## Progress on finding the pressure that gives Nb (bcc) the wanted mean nearest-neighbour distance

At what pressure does the mean nearest-neighbour distance of Nb (bcc) come to 2.7801 Å, within 0.0040 Å? To answer this, we ran calculations with LDA in VASP at a sequence of settings. Only the settings 0, 5, 10, 15 and 20 GPa were available for runs, and no values between them have been computed.

Our starting point was 0 GPa, where the calculation gave 2.8256 Å.

The value obtained so far was too high, and since pressure usually brings the atoms closer together, the search moved to 5 GPa, which gave 2.8026 Å.

Drawing a straight line through the two most recent results puts the target near 9.9 GPa. We therefore chose 10 GPa, which is as close as the settings allow, and found 2.7819 Å.

This lies within the tolerance, so the search ended here after three runs.